# Protocol: the pressure needed for a target band gap of Ca2OF2 (Cmmm)

At which pressure does the band gap of Ca2OF2 (Cmmm) come to 3.014 eV, within 0.005 eV? I settle this with PBEsol calculations in VASP. The set of settings I can compute is fixed to 0, 1.5, 3 and 4.5 GPa, and no other setting can be checked.

The first run, at 3 GPa, gives 2.998 eV. The value is below the target, and one run does not show the direction. A second run at 4.5 GPa gives 3.011 eV. The result lies within the tolerance. I end the search after two runs.